I need the strain along [001] under uniaxial stress at which RuB2 (Pmmn) has a density of 7.57 g/cm³, with a tolerance of 0.01 g/cm³. To find it I ran MACE-MPA-0 calculations in MACE at several settings. I can run the calculation at -1, 0, +1 and +2 % and at no other setting.

At +1 % the result is 7.61 g/cm³. The value so far is too high. Since stretching a crystal usually lowers its density, I moved to +2 %, which gave 7.57 g/cm³. That is within tolerance, so I stopped there.